In this part we want to find the biaxial strain in the (11-20) plane at which the strain normal to the plane of Al2PN (P3m1) reaches 0.76 %, within 0.10 %. To answer this we ran calculations with PBE in VASP 6.6.1. The runs were limited to -2, -1, +1 and +2 %, so no other settings were available to us.

The run at +1 % comes out at −0.83 %.

Since a crystal that is stretched in a plane usually gets thinner across it and our value was too low, it made sense to try −2 % next. That run gave 1.49 %.

From a straight line through the last two runs we expect the target at about −1.1 %. The nearest setting is −1 %, giving 0.71 %.

That lies within the tolerance of the target, so no more runs are needed.